Which of these 11 indium-doped crystals reaches a substitution energy of 2.71 eV within 0.20 eV? Running them in turn with PET-OMat-S in UPET. Each candidate already has a calculated distance to the site's neighbours. The values are below.

```
candidate   crystal structure                             defect  mean distance to neighbours (Å)
SrF2                 fluorite         In-doped, cell of 24 atoms                             2.50
Si3Ge2SnN8                 C2         In-doped, cell of 28 atoms                             2.10
SnSb2Te4                    –  In-doped, sheet, cell of 28 atoms                             3.14
Si6Ge5C                  Pmm2         In-doped, cell of 24 atoms                             2.54
ScSnSe2I                I-4m2         In-doped, cell of 25 atoms                             3.13
Si3Ge3N8                   Cc         In-doped, cell of 28 atoms                             2.06
Al2AsP                   P3m1         In-doped, cell of 36 atoms                             2.59
Zn2SiGeAs4                I-4         In-doped, cell of 32 atoms                             2.61
Mg2ZnO3                 P-3m1         In-doped, cell of 48 atoms                             2.21
NiPdSi2                Pmn2_1         In-doped, cell of 32 atoms                             2.69
LiAuSn2                 P-3m1         In-doped, cell of 36 atoms                             3.07
```

For indium-doped crystals, a larger distance to the site's neighbours mostly goes with a lower substitution energy. That is from earlier results. We use it to pick the next candidate. First candidate: In-doped Si6Ge5C. Substitution energy: -0.25 eV. Too low a result points to a smaller distance to the site's neighbours, and In-doped Si3Ge3N8, at 2.06 Å, is calculated next, yielding 2.60 eV. This crystal is the one we wanted. Search done after two runs.